The question here is what pressure brings the volume per atom of LaV2AgO6 (P4/mmm) to 11.406 Å³, to within 0.020 Å³. Calculations with PBE in Quantum ESPRESSO answer it. For this check, the available settings are 0, 2, 4 and 8 GPa, so the answer has to come from one of those.

Run 1 at 8 GPa comes out at 10.970 Å³. Pressure lowers the volume per atom. Given that the value is too low, 4 GPa is the sensible next setting, and it gives 11.177 Å³. Drawing a straight line through the last two results puts the target near -0.4 GPa. I ran the nearest setting, 0 GPa, and got 11.405 Å³. This one is inside the tolerance, and the search ends with three runs.